# Screening crystals that contain lead for a chosen value of the density of states near the Fermi level

We have 10 crystals that contain lead and want one with a density of states near the Fermi level of 0.13 states/eV per atom, give or take 0.02 states/eV per atom. The density of states near the Fermi level is obtained from PBEsol calculations in VASP, for one candidate after another. Structural relaxation was carried out earlier with PBE and not repeated for these calculations.

The mean atomic mass is already known for every candidate and is listed below.

```
candidate   structure  mean atomic mass (u)
Pt6PbSb        P4/mmm                   187
BaSrSnPbO6       Pmm2                    65
Si5Sn2Pb           Cm                    73
Pd3GePb2         R-3m                   134
SiSnPb             Cm                   118
Si2Ge3Pb         P3m1                    80
Mn2PbSb         P-6m2                   110
Na2CdPb         F-43m                    91
Pd3Pb2As         R-3m                   135
Au4GePbP4        Amm2                   119
```

Among crystals that contain lead, a higher mean atomic mass has mostly gone together with a higher density of states near the Fermi level in earlier results, and we use this to choose.

We calculate Na2CdPb first and obtain 0.22 states/eV per atom. That is too high, so next we take a crystal with a lower mean atomic mass: Si5Sn2Pb, whose mean atomic mass is 73 u. It gives 0.08 states/eV per atom. A straight line through the last two results puts the target at a mean atomic mass of about 79 u. Of the candidates left, Si2Ge3Pb comes nearest (80 u), and it gives 0.15 states/eV per atom. The search is therefore over: this crystal meets the requirement.